Here it is shown how one of 14 crystals that contain chlorine can be found with a density within 0.10 g/cm³ of 2.96 g/cm³. Each calculation is made with PBE in GPAW and covers a single candidate.

The mean atomic mass of each candidate is already known and is listed in the following table.

| candidate | structure | mean atomic mass (u) |
|---|---|---|
| Li2CuBr2Cl | P3m1 | 45.45 |
| Ag4Br3Cl | Pm-3m | 88.33 |
| Na3Li2Cl5 | C2/m | 26.01 |
| NaCl | CsCl type | 29.22 |
| ZnTl2I3Cl | P2_1 | 127.18 |
| Cs2PbCl6 | Fm-3m | 76.19 |
| AgCl | rock salt | 71.66 |
| CsPbCl3 | R3m | 89.29 |
| Na2LiBr2Cl | P3m1 | 41.36 |
| CdSbS2Cl | Pnma | 66.75 |
| CaMgNCl | I-4m2 | 28.46 |
| LiAg3Cl4 | P-43m | 59.04 |
| Cs2Au2I3Cl3 | Fmm2 | 114.68 |
| Li3AgCl4 | Pm-3m | 33.81 |

Among crystals that contain chlorine, a higher mean atomic mass has mostly been found together with a higher density in earlier results. The search is guided by this rule. First, NaCl is calculated, and a value of 2.25 g/cm³ is found. This result is too low, so a crystal with a higher mean atomic mass is chosen next: Li2CuBr2Cl, whose mean atomic mass is 45.45 u. It gives 3.80 g/cm³. From the last two results, a straight line suggests a mean atomic mass of about 36.65 u. The candidate closest to this is Li3AgCl4, with 33.81 u, and a value of 2.93 g/cm³ is found. Since the result is close enough to the target, 2.96 g/cm³, this crystal is taken as the answer.